The target for Na2Zn2O3 (P2_1/c) is a mean nearest-neighbour distance of 2.0524 Å, within 0.0010 Å. The setting to find is the biaxial strain in the (100) plane, and CHGNet 0.3.0 calculations in the chgnet package are used for it. Keep in mind that runs are restricted to -3.6, -2.4, -1.2 and 0 %.

A first run at 0 % comes out at 2.0816 Å. So far the result is too high. We know that stretching a crystal usually moves its atoms apart. That points to −2.4 %, which gives 2.0623 Å.

Drawing a straight line through the last two results gives roughly −3.6 %. The nearest setting we can use is −3.6 %, and it gives 2.0530 Å. That is within the tolerance, so the search stops here.

Every calculation mentioned above appears below, in running order.

```
strain (%)	mean nearest-neighbour distance (Å)
0	2.0816
-2.4	2.0623
-3.6	2.0530
```